Which of the crystals of space group P31m comes closest to a target Debye temperature

To find a crystal among 11 crystals of space group P31m with a Debye temperature of 861 K (within 20 K), I calculated candidates one at a time using PBE in VASP 6.6.1. For all candidates, the mean atomic mass is known beforehand:

```
candidate    mean atomic mass (u)
Si5PbC6                      35.0
Al6As3PN2                    37.1
Al3Ga2InP6                   43.4
Al5InP6                      36.3
Hf2TiSi3C6                   46.8
Zn5BeO6                      36.0
Al3GaIn2P6                   47.2
GaIn5P6                      69.1
Mg3Si2SnN6                   27.7
ZrSi5C6                      25.3
Al3Ga2InSb6                  88.8
```

Earlier results for crystals of space group P31m show that those with a higher mean atomic mass mostly have a lower Debye temperature, which helps guide the choice.

The first candidate is Al3GaIn2P6, and its Debye temperature comes out as 401 K.

To bring the value up, ZrSi5C6 is next, as its mean atomic mass is lower (25.3 u). The result is 852 K.

Close enough: this is the crystal that was wanted.